### Finding a crystal with a chosen formation energy among crystals that contain zirconium

Among 12 crystals that contain zirconium, which one reaches a formation energy of −0.8816 eV/atom, within 0.0900 eV/atom? We calculate the formation energy with WC in SIESTA 5.4.2, candidate by candidate.

Earlier calculations give the volume per atom of each candidate. The table lists these values.

| candidate | volume per atom (Å³) |
|---|---|
| ZrTiSi2 (P2_1/m) | 16.1 |
| ZrTiSi2 (Pmmm) | 16.0 |
| Zr2HfPb3O9 (Cmmm) | 14.2 |
| ZrHfC2 (C2/m) | 12.6 |
| ZrVPd2Si4 (Pmmm) | 14.4 |
| ZrHgN2 (R-3m) | 13.2 |
| Mg2ZrHfO6 (P4/mmm) | 13.4 |
| ZrTi2NbSi4 (Pmmm) | 15.5 |
| Zr2HfTiO8 (I-4) | 10.9 |
| ZrTi3Si4 (Pmmm) | 15.2 |
| Ca2ZrSnO6 (P4/mmm) | 13.5 |
| ZrNi2Sn (P6_3/mmc) | 15.6 |

Among crystals that contain zirconium, a larger volume per atom mostly goes with a higher formation energy. Earlier results show this. It guides which candidate to try next.

We calculate Zr2HfPb3O9 first. Its formation energy is −2.5989 eV/atom.

The last result is too low. So the next candidate has a larger volume per atom: ZrTiSi2 (P2_1/m), at 16.1 Å³. It gives −0.8989 eV/atom.

This crystal is the one sought. The search took two runs.